The work function is to be 6.109 eV, within 0.020 eV, for one of 11 films that contain germanium. Candidates are calculated singly with PBEsol, using GPAW.

For reference, earlier calculations provide the mean nearest-neighbour distance of every candidate:

| candidate | crystal structure | film | mean nearest-neighbour distance (Å) |
|---|---|---|---|
| RhGe(001) | P2_13 | 4.9 Å | 2.4657 |
| Ge3Sn4(001) | C2/m | 12.1 Å | 2.8091 |
| Ti3Mo2Ge10(001) | – | 11 Å, Mo at the surface | 2.5793 |
| Ge2Sn2Cl(0001) | – | 14 Å, H-capped, Cl at the surface | 2.4486 |
| TaWGe4(100) | Cmmm | 9.4 Å | 2.6237 |
| MnAlGe(100) | P4/nmm | 7.7 Å | 2.4775 |
| PtGe(001) | Pnma | 9.1 Å | 2.4867 |
| W2Si3Ge(010) | Amm2 | 9.1 Å | 2.5326 |
| MnCoGe(11-20) | P6_3/mmc | 6.0 Å | 2.4103 |
| CaBe2Ge2(110) | P4/nmm | 6.0 Å | 2.4669 |
| GeSb(001) | rock salt | 11.4 Å | 2.7394 |

Among films that contain germanium, a larger mean nearest-neighbour distance has mostly gone with a smaller work function in earlier results, and we use this to choose.

Candidate 1 is Ti3Mo2Ge10(001), with a work function of 4.555 eV. Too low, so Ge2Sn2Cl(0001) is tried next, with its smaller mean nearest-neighbour distance of 2.4486 Å. Result: 6.122 eV. We have found the crystal matching 6.109 eV, after two runs.